Search among crystals of space group F-43m for a given band gap

Candidates are 9 crystals of space group F-43m. Want band gap at 4.2 eV, within 0.2 eV. PW91 in ABINIT, one at a time. Note on geometry. Relaxed earlier with PBEsol, a different method. Candidates and their mean atomic mass, known in advance:

| candidate | mean atomic mass (u) |
|---|---|
| ZnGa4CdO8 | 42 |
| SiGeO4 | 27 |
| SnSiO4 | 35 |
| TiSiO4 | 23 |
| ZnIn4CdO8 | 55 |
| Ti2TaW | 115 |
| TaWMo2 | 139 |
| TaNb2W | 138 |
| SiCO4 | 17 |

Earlier results on crystals of space group F-43m: as the mean atomic mass rises, the band gap mostly falls. A higher mean atomic mass usually means a smaller band gap. This guides which candidate to try.

TaWMo2 first. Result: 0.0 eV. Too low a result points to a lower mean atomic mass, and ZnGa4CdO8, at 42 u, is calculated next, yielding 2.1 eV. Under target, so lower mean atomic mass next. Candidate TiSiO4, mean atomic mass 23 u. Result: 4.2 eV. So this crystal meets the target of 4.2 eV. Search finished after three runs.